This search covers 9 films with (110) faces. The aim is an ionisation energy of 3.376 eV, with a tolerance of 0.100 eV, and the ionisation energy is computed with RPBE in Quantum ESPRESSO 7.5 for one candidate at a time. We did not relax the structures with the same method. They had been relaxed with PBEsol before these calculations.

For each candidate, the band gap is known from previous calculations, as listed below.

```
candidate	crystal structure	film	band gap (eV)
ScCoTe(110)	half-Heusler	8.4 Å	0.16
NaBS2(110)	P2_1/c	8.5 Å	2.08
CsF(110)	rock salt	4.3 Å	4.21
ZnS(110)	zinc blende	17.1 Å	2.52
C(110)	diamond	5.0 Å, H-capped	2.25
ZrHfO4(110)	I4_1/a	7.1 Å	3.65
TiO2(110)	I4_1/amd	6.7 Å	2.29
CdTe(110)	zinc blende	20.6 Å	1.21
CdSe(110)	zinc blende	17.2 Å	1.17
```

Within films with (110) faces, earlier results link a larger band gap to a higher ionisation energy in most cases. This relation shapes the choice of candidates.

The search begins with NaBS2(110), with an ionisation energy of 4.998 eV. Too high. We therefore moved to a smaller band gap and took ScCoTe(110), with 0.16 eV. It yields 3.397 eV. That matches the target of 3.376 eV within the tolerance, and the search ends after two runs.